Finding a crystal with a given shear modulus among crystals of two elements

PET-OMAD-S calculations in UPET are run on 10 crystals of two elements, one at a time, until one shows a shear modulus of 112.36 GPa within 4.00 GPa. From earlier calculations, the candidates have the following volumes per atom:

```
candidate           volume per atom (Å³)
RbBr (CsCl type)                  33.796
Si13Ge (R3)                       20.200
Mg3As2 (P-3m1)                    20.982
NbGe2 (Cmcm)                      16.234
SnAs (rock salt)                  23.278
AuSb4 (C2/c)                      26.378
PdTe (rock salt)                  21.002
Pt3Ru (Cu3Au type)                14.558
AgAu4 (C2/m)                      16.884
WSi2 (P6_222)                     13.325
```

The choice follows a trend from earlier results for crystals of two elements: where the volume per atom is larger, the shear modulus is mostly lower. The first calculation, for AuSb4, gives a shear modulus of 14.53 GPa. This is too low, so the next candidate has a smaller volume per atom: WSi2, at 13.325 Å³. It gives 135.96 GPa. The last two results, joined by a straight line, point to a volume per atom of roughly 15.862 Å³. Among those left, NbGe2 is closest at 16.234 Å³, and its result is 50.48 GPa. A straight line through the two latest results reaches the target at a volume per atom near 14.128 Å³. Pt3Ru has the closest volume per atom of the remaining crystals, 14.558 Å³, and yields 114.78 GPa. This crystal is the match, and the search concludes.